Target for this series: a volume per atom of 21.93 Å³ for Si (diamond), within 0.10 Å³, by adjusting the share of Si replaced by Ge. Calculations are done with r2SCAN+rVV10 in VASP. It should be recorded that runs were possible at 0, 25, 50, 75 and 100 % and at no other settings.

The series began at 25 %, with a result of 20.64 Å³. The value falls short of the target, and one run alone does not indicate the direction. A second run at 75 % gave 21.99 Å³. This result falls within the accepted tolerance around the target of 21.93 Å³. No further setting was tested. Interpolation between the runs places exactly 21.93 Å³ near 72.8 %.